The target is a density of 5.955 g/cm³ for TaO2F (P4_2/mmc), within 0.040 g/cm³. The corresponding biaxial strain in the (001) plane is located by a sequence of PBE calculations in Quantum ESPRESSO. Calculations can be carried out only at -3, -1.5, 0, +1.5 and +3 %.

The search begins at 0 %, where the value is 6.269 g/cm³.

The current value is too high. It is known that stretching a crystal usually lowers its density. The search therefore moves to +1.5 %, which yields 6.095 g/cm³.

From a linear estimate based on the last two runs, the target lies at about +2.7 %. The next run is therefore made at +3 %, the nearest available setting, and gives 5.928 g/cm³.

With this result inside the tolerance, the search ends.